Which of 10 films with (110) faces has an ionisation energy of 4.5 eV, within 0.1 eV? The ionisation energy is calculated for one candidate at a time with HSE06@PBE in GPAW. All calculations start from structures relaxed with LDA. The band gap of each candidate is known from earlier calculations. The table lists it.

```
candidate,crystal structure,film,band gap (eV)
MgO(110),zinc blende,6.4 Å,4.559
InP(110),–,"12 Å, P at the surface",1.787
AgInTe2(110),I-42d,6.7 Å,1.289
AlAgTe2(110),I-42d,6.6 Å,1.199
CdF2(110),fluorite,11.2 Å,5.171
CsCl(110),CsCl type,16.8 Å,5.743
KNaH2(110),–,"10 Å, K at the surface",3.800
In3SbP2(110),–,"12 Å, Sb at the surface",0.910
MgCd3O4(110),–,"14 Å, Mg at the surface",1.478
Al2Ga3N5(110),–,"8 Å, Al at the surface",2.935
```

Earlier results for films with (110) faces show that a larger band gap mostly goes with a higher ionisation energy. This guides the choice among the candidates.

The first calculation, for CsCl(110), gives 6.4 eV. The result is above the target, so a crystal with a smaller band gap comes next. This is Al2Ga3N5(110), with 2.935 eV. Its result is 6.2 eV. The result lies above the target. Next is In3SbP2(110), with a smaller band gap of 0.910 eV. It gives 4.5 eV. This is the crystal that was sought. The search ends.